Calculations with r2SCAN+D4 in the unnamed code are used to find the biaxial strain in the (001) plane at which AlPO4 (I-4) has a birefringence of 0.0084, within 0.0005. The crystal structures were relaxed beforehand with a different method, r2SCAN. The workflow accepts -2, -1, 0, +1 and +2 % as settings and no others.

The first run, at −1 %, gives 0.0058. Too low, but a single run cannot show which way to move. The second run, at +1 %, yields 0.0007. From the last two runs, a linear estimate places the target at about −2.0 %. At −2 %, the nearest setting available, the result is 0.0082. With this result inside the tolerance, the workflow finishes after three runs.